This search looks for the biaxial strain in the (001) plane that gives Al2TlAsC (P4mm) a volume per atom of 21.47 Å³, within 0.04 Å³. All runs use PET-OMat-S in UPET. Only a fixed set of settings is available for runs, namely 0, +1, +2 and +3 %.

The first run, at 0 %, gives 20.97 Å³.

Given that stretching a crystal usually gives it more volume, and with the last value too low, the search moves on to +2 %. That run gives 21.47 Å³.

That lands within the tolerance, so we are done after two runs.